**Screening films with (11-20) faces for a target surface energy**

This workflow searches 12 films with (11-20) faces for one whose surface energy equals 2.05 J/m² to within 0.09 J/m², calculating candidates one after another with PET-MAD-S 1.6 in UPET.

As a starting point, the workflow draws on earlier calculations of the mean nearest-neighbour distance, listed here for every candidate.

| candidate | crystal structure | film | mean nearest-neighbour distance (Å) |
|---|---|---|---|
| SrSi2(11-20) | R-3m | 9.7 Å | 2.62 |
| TiSiC2(11-20) | R3m | 6.4 Å | 1.87 |
| Si3GeSnC3(11-20) | P3m1 | 6.7 Å | 1.93 |
| CdSnTeSe(11-20) | R3m | 8.5 Å | 2.72 |
| Cd5Te2Se2S(11-20) | R3m | 6.7 Å | 2.63 |
| SrCaBr4(11-20) | R-3m | 10.4 Å | 2.96 |
| Hf2AsP(11-20) | P6_3/mmc | 7.4 Å | 2.54 |
| CdHgTeSe(11-20) | R3m | 9.1 Å | 2.67 |
| TaNbC2(11-20) | P-6m2 | 3.7 Å | 2.06 |
| AlInSbP(11-20) | R3m | 4.3 Å | 2.44 |
| Zr2Hf2N3(11-20) | R3m | 6.4 Å | 2.13 |
| GaAlP2(11-20) | P3m1 | 7.8 Å | 2.32 |

For films with (11-20) faces, a larger mean nearest-neighbour distance has mostly been found together with a lower surface energy in earlier results. The search uses this to decide which candidate to calculate next.

The first candidate is SrCaBr4(11-20), whose surface energy comes out as 0.24 J/m². With the last result too low, GaAlP2(11-20) is chosen next for its smaller mean nearest-neighbour distance of 2.32 Å. Its calculation gives 0.86 J/m². The result falls short of the target, so the search moves to TiSiC2(11-20), whose mean nearest-neighbour distance of 1.87 Å is smaller. It gives 2.10 J/m². This crystal is therefore the one the search was looking for, and the search ends after three runs.